This search looks for the pressure at which the volume per atom of Si3GeSn2 (I-4m2) equals 24.43 Å³ within 0.07 Å³. Each run is a PBEsol calculation in VASP. Only the following settings can be used for a run: 0, 1, 2 and 3 GPa.

The first run, at 2 GPa, gives 24.28 Å³.

So far the result has been too low. Pressure lowers the volume per atom, which is why I chose 1 GPa for the next run. The result was 24.62 Å³.

The search ends without a match. The target of 24.43 Å³ lies between the results for 1 GPa and 2 GPa, two neighbouring settings, but neither result is within the tolerance. The closest is 2 GPa, with 24.28 Å³. A straight line between the two results reaches the target at about 1.6 GPa.